Among 9 crystals that contain gallium, one with a minimum direct gap of 1.7 eV, within 0.1 eV, is sought. Calculations use HSE06+D3(BJ) in VASP, one candidate per run. The geometries used here come from an earlier relaxation with r2SCAN+D3(BJ). The candidates and their known mean atomic mass values are as follows.

| candidate | structure | mean atomic mass (u) |
|---|---|---|
| GaH2N | P3m1 | 21.44 |
| GaTe | P6_3/mmc | 98.66 |
| GaTe | C2/m | 98.66 |
| GaInS3 | Cmc2_1 | 56.14 |
| GaInS2 | P6_3mc | 62.17 |
| GaSeBr7 | Pc | 78.67 |
| GaSe | P-6m2 | 74.35 |
| GaTe | R3m | 98.66 |
| GaBAsN | Amm2 | 42.37 |

The choice of candidate follows a trend seen in earlier results for crystals that contain gallium. There, a higher mean atomic mass mostly comes with a smaller minimum direct gap.

The search starts with GaInS3, which gives 3.0 eV.

The last value is too high. Moving to a higher mean atomic mass, the next candidate is GaSeBr7, with 78.67 u. It gives 3.2 eV.

The rule of thumb fails for GaSeBr7, whose result moved away from the target. The mean atomic mass is not the sole influence. Further candidates follow. Since the value exceeds the target, GaTe (C2/m) is chosen next for its higher mean atomic mass of 98.66 u. Result: 1.7 eV.

This crystal is the one sought. The search is complete.